This search covers 14 crystals of space group I-42m. The target is a density of 6.904 g/cm³, within 0.200 g/cm³, calculated with PBEsol in VASP for one candidate at a time. For all candidates the mean atomic mass is known in advance, as listed here.

| candidate | mean atomic mass (u) |
|---|---|
| GaAgHg2Se4 | 111.83 |
| W3P | 145.62 |
| RbScTi2O6 | 32.22 |
| Rb2KTaO8 | 43.25 |
| Zn2SeS | 60.45 |
| Mg2ScCuS4 | 35.67 |
| Cs2GaInSe4 | 95.78 |
| SrMgHf2O6 | 56.49 |
| MnAg2GeTe4 | 106.71 |
| Al4AsP3 | 34.47 |
| GaCd2AgO4 | 58.30 |
| Ga2CuAgSe4 | 78.34 |
| CdCu2GeS4 | 55.05 |
| NiPb3P4 | 100.52 |

Previous calculations on crystals of space group I-42m show a tendency for the density to be higher when the mean atomic mass is higher, and this informs the selection.

1. The first candidate is Zn2SeS, whose density comes out as 4.832 g/cm³.
2. Since the result is too low, Cs2GaInSe4 is chosen next for its higher mean atomic mass of 95.78 u. The result is 5.084 g/cm³.
3. This is too low, so a crystal with a higher mean atomic mass is taken next: GaAgHg2Se4, whose mean atomic mass is 111.83 u. It gives 6.982 g/cm³.

This crystal fulfils the requirement. No further candidates are examined.